Objective: one of 8 crystals of three elements with an effective hole mass of 2.6 mₑ, to within 0.1 mₑ. Method: LDA in GPAW, one candidate per run. Structural relaxation was performed with HSE06+D3 before the property calculations.

Earlier calculations give the minimum direct gap of each candidate:

```
candidate  structure  minimum direct gap (eV)
Ga8Se5S3        P3m1                    0.933
Ga2SnI6           R3                    1.796
CaCl2O4         Ccce                    2.782
H3SeC4        P2_1/c                    2.539
AgCN            P6mm                    2.767
SiBiTe3          R-3                    0.700
CuCN            P6mm                    3.120
MoH3F3           R3m                    2.793
```

Earlier results for crystals of three elements show that a larger minimum direct gap mostly accompanies a larger effective hole mass. This trend guides the choice of candidates.

1. The first calculation, for MoH3F3, yields 1.5 mₑ.
2. The last value lies below the target. Moving to a larger minimum direct gap, CuCN (3.120 eV) is calculated, and 2.6 mₑ is obtained.

The crystal therefore matches the target of 2.6 mₑ within tolerance, after two runs.